Here it is shown how one of 10 crystals of space group F-43m can be found with a mean nearest-neighbour distance within 0.0400 Å of 3.1396 Å. Each calculation is made with PET-OMat-S in UPET and covers a single candidate.

For all candidates, the mean atomic mass is known in advance. It is given in the table below.

```
candidate,mean atomic mass (u)
SrCaZrFeO6,37.1
Mg2CdSn,69.9
LiAlCuAu,73.6
Ag4WMoO8,59.9
Li2InNi,46.8
AuHg2Bi,201.8
Cr4GeS8,41.3
SrEuHfSnO6,63.3
Ni4GeS8,43.4
GaW4S8,81.7
```

The choice of candidates can be guided by earlier results for crystals of space group F-43m. In those, the mean nearest-neighbour distance was mostly larger when the mean atomic mass was higher. A value of 2.2310 Å is obtained for SrEuHfSnO6, the first candidate. A higher mean atomic mass should bring the value up, so AuHg2Bi is chosen, with 201.8 u. Its result is 3.1714 Å. This crystal is therefore the one that was looked for, and the search is complete.